Matching a required density within crystals that contain nickel

Which of 10 crystals that contain nickel has a density of 11.0 g/cm³, within 0.2 g/cm³? Density is calculated for one candidate at a time with PET-OMat-S in UPET. The following table lists the known mean atomic mass of each candidate.

| candidate | structure | mean atomic mass (u) |
|---|---|---|
| NbNiSi2 | Pmm2 | 52 |
| Ni5Pt3Si2Ge2 | P3m1 | 90 |
| Sr3Ni2O5 | Immm | 46 |
| Ni3PdGe4 | Pm | 72 |
| NiIr2Si6 | Immm | 68 |
| Co3Ni2Ir | P-3m1 | 81 |
| CoNi2Cu | C2/m | 60 |
| Zn3Ni3AuPt | P-4m2 | 96 |
| Li3Co2NiO6 | C2/m | 24 |
| Mn2Ni | I4/mmm | 56 |

Trend used for selection, valid for crystals that contain nickel: a higher mean atomic mass usually goes with a higher density, according to earlier results.

1. The first candidate is NiIr2Si6. Its density is 7.6 g/cm³.
2. Below target. A candidate with a higher mean atomic mass is taken: Zn3Ni3AuPt, mean atomic mass = 96 u, giving 11.9 g/cm³.
3. A straight line through the last two results puts the target at a mean atomic mass of about 90 u. Of the candidates left, Ni5Pt3Si2Ge2 comes nearest, at 90 u, and it gives 11.1 g/cm³.

This crystal is the one that was looked for.